The task is to find the share of C replaced by Si at which CN (Pnnm) has a mean nearest-neighbour distance of 1.43 Å, within 0.02 Å. Calculations with r2SCAN, run in the unnamed plane-wave code, provide the answer. The available runs cover 0, 25, 50, 75 and 100 % and nothing in between.

Starting from 50 %, the calculation gives 1.54 Å. To see which way the value moves after a first result that is too high, we add a run at 25 % and obtain 1.49 Å. Since the last step helped but fell short, the next run is at 0 %, further in the same direction. It returns 1.43 Å. This result falls inside the tolerance, and the search stops here.